Here is the question. Which of these 14 crystals with the Heusler structure has a Fermi velocity of 5.67 ×10⁵ m/s, within 0.30 ×10⁵ m/s? We calculate the Fermi velocity one candidate at a time, with PBEsol in Quantum ESPRESSO 7.5.

The table below lists the mean nearest-neighbour distance for each candidate. These values come from earlier calculations.

```
candidate,mean nearest-neighbour distance (Å)
Al2NiAg,2.6136
Li2MgIn,2.8699
ScNi2Sn,2.6730
ScAlAg2,2.8185
AlNiRu2,2.5378
Co2PtGe,2.5296
MgInNi2,2.6379
HfGaAu2,2.8324
LiIn2Pt,2.8165
AlGaNi2,2.4817
ZrNi2Sb,2.7006
AlFe2Mo,2.5017
NbCo2Ag,2.5785
MnPt2Sb,2.7761
```

For crystals with the Heusler structure, a larger mean nearest-neighbour distance mostly goes with a higher Fermi velocity. That is what earlier results show. So it guides which candidate we pick.

The first candidate is ScNi2Sn. Its Fermi velocity comes out at 3.77 ×10⁵ m/s. The result is too low, so the next mean nearest-neighbour distance should be larger. MnPt2Sb has 2.7761 Å. It gives 5.63 ×10⁵ m/s. This is close enough to 5.67 ×10⁵ m/s. So this crystal is the one we wanted.